### Screening crystals of space group C2 for a given minimum direct gap

The aim is to find which of 10 crystals of space group C2 has a minimum direct gap of 2.7 eV, to within 0.1 eV. The minimum direct gap is calculated for one candidate at a time with r2SCAN in VASP. Structural relaxation was carried out separately, with PBEsol, before the present calculations were run.

The table below lists the known mean atomic mass of each candidate.

```
candidate,mean atomic mass (u)
ZrSi3O8,25
AuAsP2O7,41
WSiGe2O8,40
ZrSiGe2O8,33
TiGe2O6,32
Y2Sc2GaInN6,45
SiGe2SnO8,35
LiV2BiO7,39
Si2SnO6,30
BaTi2O5,39
```

The choice is guided by earlier results for crystals of space group C2, in which a higher mean atomic mass usually accompanies a smaller minimum direct gap. Starting with TiGe2O6 gives a minimum direct gap of 4.7 eV. With the value above the target, a candidate with a higher mean atomic mass is needed, and AuAsP2O7 (41 u) gives 2.8 eV. That matches the target of 2.7 eV to within tolerance, so this crystal is the one sought, found after two runs.